At what pressure does the mean nearest-neighbour distance of ZnCd2Te3 (I-4m2) reach 2.697 Å, to within 0.003 Å? In this example we answer that question with SevenNet-0+D3(BJ) calculations in SevenNet 0.13.0. You cannot pick any setting you like, though. A run can be carried out at 0, 1, 2, 3 and 4 GPa only.

We begin at 0 GPa, which gives 2.735 Å.

So far the value is too high. Since pressure usually brings the atoms closer together, the next setting to try is 2 GPa, which gives 2.697 Å. The result is close enough to the target value of 2.697 Å, so no further runs are needed.